At what share of In replaced by Sc does the volume per atom of GaInN2 (Cm) reach 13.14 Å³, within 0.05 Å³? Calculations with PET-MAD-S 1.6 in UPET answer this. Only 0, 25, 50, 75 and 100 % can be used as settings.

The first calculation is done at 100 %. It gives 12.45 Å³. An extreme setting was tried first. The value it gave was too low. Only one direction is left open. With 75 %, the value is 12.98 Å³. The direction was right, the distance too short. A run at 50 % gives 13.12 Å³. This lies close enough to the target of 13.14 Å³. The search stops after three runs.